## Screening crystals with the rock-salt structure for a target lattice parameter a

To find which of 13 crystals with the rock-salt structure reaches a lattice parameter a of 4.8631 Å (within 0.0700 Å), candidates were run one by one with PBEsol in the unnamed plane-wave code.

Already available for all candidates is the mean atomic mass, shown below.

```
candidate  mean atomic mass (u)
GeSe                       75.8
SnSe                       98.8
GeO                        44.3
HfC                        95.3
NbN                        53.5
MoN                        55.0
MgSe                       51.6
LaSe                      108.9
SnC                        65.4
BeO                        12.5
PbS                       119.6
SnP                        74.8
YbTe                      150.3
```

Earlier results for crystals with the rock-salt structure show that those with a higher mean atomic mass mostly have a larger lattice parameter a. This guides the choice of candidates.

Starting with PbS gives a lattice parameter a of 5.9018 Å. Too high. Moving to a lower mean atomic mass, the next candidate is SnP (74.8 u), which gives 5.5149 Å. That is too high, so a crystal with a lower mean atomic mass is next: GeO, with a mean atomic mass of 44.3 u. It gives 4.6984 Å. Linear estimate from the last two results: a mean atomic mass of about 50.5 u. The closest candidate left is MgSe, at 51.6 u, which yields 5.4497 Å. Search status: closed without a match. Based on the results so far and the rule guiding the search, the wanted crystal should have a mean atomic mass between 44.3 u and 51.6 u. None of the untried candidates falls in that range. The closest result was that of GeO, at 4.6984 Å.